For SrW2O6 (C2/m), we ask which thickness of a film with (010) faces gives an electron affinity of 3.60 eV, with a tolerance of 0.05 eV, and answer it with r2SCAN runs in the unnamed plane-wave code. Runs can be performed at 4.4, 8.8, 13.2 and 17.6 Å, but not at any intermediate setting.

At 17.6 Å, the first result is 4.56 eV.

The first run used an end setting of the range and gave a value that is too high, so only settings on one side remain. We therefore continue with 13.2 Å, which gives 4.51 eV.

Not far enough yet. Continuing to 4.4 Å gives 3.57 eV.

The result falls within the tolerance, and no further runs are needed.